Data on AlGa2Ag3O6 (C2/m): strain along [001] under uniaxial stress and the resulting band gap

The question is which strain along [001] under uniaxial stress gives AlGa2Ag3O6 (C2/m) a band gap of 0.990 eV, within 0.004 eV. It is answered by calculations with PBEsol, carried out in the unnamed code. Calculations are available only at the following settings: -1, 0, +1 and +2 %.

The first run, at 0 %, gives 0.970 eV.

That falls short of the target, but one point alone does not indicate which way to go. A second run at -1 % gives 0.990 eV. The result agrees with the target of 0.990 eV within the tolerance, so the search stops here.